There are 9 crystals of three elements to choose from. We want one with a band gap of 2.1 eV, give or take 0.2 eV. Each candidate is calculated in turn with HSE06 in VASP. The structures themselves were not relaxed here. That was done before, with PBE.

Here are the candidates with their mean atomic mass, which is already known.

| candidate | structure | mean atomic mass (u) |
|---|---|---|
| KNaO | half-Heusler | 26.0 |
| SiGeO4 | P2_1/c | 27.5 |
| TiHgN2 | P3m1 | 69.1 |
| Al3InP4 | Amm2 | 40.0 |
| Ga3BiP2 | I-4m2 | 80.0 |
| Rb3As5O9 | P31m | 45.6 |
| Mn3GaN | Pm-3m | 49.7 |
| In2TeC | R3m | 92.3 |
| NaLaO2 | I4_1/amd | 48.5 |

For crystals of three elements, earlier results point one way. When the mean atomic mass is higher, the band gap is mostly smaller. That helps decide which candidate to try.

For NaLaO2, the first candidate, the band gap is 4.6 eV.

The result is above the target. We turn to a crystal with a higher mean atomic mass: Ga3BiP2, at 80.0 u. Its result is 0.2 eV.

A linear estimate points to a mean atomic mass near 66.4 u. The nearest remaining candidate is TiHgN2, with 69.1 u. Its result is 2.0 eV.

This is the crystal the search was looking for.